Matching a required shear modulus within a set of elemental crystals

The search is for a crystal among 13 elemental crystals whose shear modulus is 576.15 GPa within 20.00 GPa. Calculations with Tersoff in LAMMPS 22 Jul 2025 are done for one candidate at a time.

The following table lists the previously calculated mean nearest-neighbour distance of each candidate.

| candidate | structure | mean nearest-neighbour distance (Å) |
|---|---|---|
| Ge | P6_3/mmc | 2.45 |
| C | diamond | 1.54 |
| Ge | Cmcm | 2.46 |
| Si | R-3 | 2.37 |
| Si | Ia-3 | 2.32 |
| Si | Cmcm | 2.35 |
| Ge | Ia-3 | 2.40 |
| C | R-3 | 1.56 |
| C | P6_3/mmc | 1.54 |
| Ge | diamond | 2.45 |
| Ge | P4_32_12 | 2.50 |
| Ge | I4/mmm | 2.44 |
| Si | I4/mmm | 2.33 |

Earlier results for elemental crystals indicate that those with a larger mean nearest-neighbour distance mostly have a lower shear modulus, and the choice was guided by this.

Starting with Si (Cmcm), a value of 36.32 GPa is found. Too low a value is obtained, so the search moves to a smaller mean nearest-neighbour distance. C (diamond), at 1.54 Å, gives 571.74 GPa. With the target of 576.15 GPa matched within tolerance, the search ends at this crystal after two runs.